The question is: what share of Zn replaced by Mg brings the lattice parameter a of Zn2SiSnO6 (R3) to 5.0685 Å, to within 0.0010 Å? The calculations use rigid-ion Morse in LAMMPS. Only the following settings can be used in a run: 0, 25, 50, 75 and 100 %.

The first setting tried is 0 %, which gives 5.0485 Å. The result of the first run, made at the edge of the range of settings, was below the target. This leaves settings on one side only. Of these, 50 % is run next, with the result 5.0635 Å. The linear estimate from the last two runs is about 67 %. At 75 %, the nearest available setting, the result is 5.0687 Å. This is within the tolerance, so the search ends.